The aim here is to find which of 14 point defects in crystals that contain barium has a defect formation energy of 5.28 eV within 0.20 eV, calculating the defect formation energy with MACE-MPA-0 in MACE for one candidate at a time.

Previous calculations supply the outward shift of the neighbours for all candidates, listed in the table that follows.

<table>
<tr><th>candidate</th><th>crystal structure</th><th>defect</th><th>mean outward shift of neighbours (Å)</th></tr>
<tr><td>BaHfAs2</td><td>R-3m</td><td>Hf-on-Ba antisite, cell of 28 atoms</td><td>-0.1</td></tr>
<tr><td>Ba2ScTaO6</td><td>P4/mmm</td><td>Ba vacancy, cell of 29 atoms</td><td>0.1</td></tr>
<tr><td>BaSrNb2O6</td><td>P4/mmm</td><td>O vacancy (site 3 of 3), cell of 29 atoms</td><td>0.0</td></tr>
<tr><td>Ba2ZrNbO6</td><td>P4/mmm</td><td>Ba vacancy, cell of 29 atoms</td><td>0.1</td></tr>
<tr><td>Ba2CuO3</td><td>Immm</td><td>Ba vacancy, cell of 29 atoms</td><td>0.2</td></tr>
<tr><td>BaSnO3</td><td>P4/mmm</td><td>O vacancy (site 2 of 2), −3% biaxial strain in the (001) plane, cell of 29 atoms</td><td>-0.3</td></tr>
<tr><td>Ba3Zr2O7</td><td>I4/mmm</td><td>Ba vacancy (9-fold site), cell of 23 atoms</td><td>0.1</td></tr>
<tr><td>Ba3Ti2TaO9</td><td>P-3m1</td><td>O vacancy (next to 1 Ta and 1 Ti), cell of 29 atoms</td><td>0.1</td></tr>
<tr><td>BaAl4PbTe8</td><td>P422</td><td>Te vacancy, cell of 27 atoms</td><td>-0.1</td></tr>
<tr><td>BaSr2O3</td><td>P-3m1</td><td>Sr vacancy, cell of 23 atoms</td><td>0.2</td></tr>
<tr><td>Ba3AlAs3</td><td>Cmce</td><td>As vacancy (next to 2 Al), cell of 27 atoms</td><td>-0.4</td></tr>
<tr><td>Ba2CuHgO4</td><td>P4/mmm</td><td>Cu-on-Hg antisite, cell of 32 atoms</td><td>-0.2</td></tr>
<tr><td>Ba4Ta2O9</td><td>P6_3/m</td><td>Ba vacancy (site 2 of 3), cell of 29 atoms</td><td>0.2</td></tr>
<tr><td>Ba2LaTaO6</td><td>R-3</td><td>O vacancy, cell of 39 atoms</td><td>0.2</td></tr>
</table>

Earlier results for point defects in crystals that contain barium show that those with a larger outward shift of the neighbours mostly have a higher defect formation energy, and this guided the choice of candidates.

1. The first calculation, for the O vacancy in BaSnO3, gives a defect formation energy of 4.33 eV.
2. Being too low, the result leads to the Cu-on-Hg antisite in Ba2CuHgO4, a candidate with a larger outward shift of the neighbours of -0.2 Å. Its calculation gives -0.05 eV.
3. The result for the Cu-on-Hg antisite in Ba2CuHgO4 moved away from the target, against the rule of thumb, so the outward shift of the neighbours is evidently not all that counts. The search goes on. To raise the value, the search moves to a larger outward shift of the neighbours and takes the Ba vacancy in Ba2CuO3 (0.2 Å), which gives 5.29 eV.

This is the crystal the search was looking for, so no further candidates were examined.